The share of Li replaced by Na that gives LiCuCl2 (P3m1) a chosen band gap

The search varies the share of Li replaced by Na until the band gap of LiCuCl2 (P3m1) matches 1.139 eV within 0.020 eV, using PBE in the unnamed code. Only the settings 0, 33.3, 66.7 and 100 % are available for this search.

The search begins at 100 %, which yields 0.994 eV.

The opening run takes the outermost setting and falls short of the target. No setting lies further out, so the next candidate is 33.3 %. It gives 1.267 eV.

By a linear estimate from the last two runs, the target lies at about 65 %. At the nearest setting, 66.7 %, the result is 1.126 eV.

This result is close enough to 1.139 eV, and the search ends after three runs.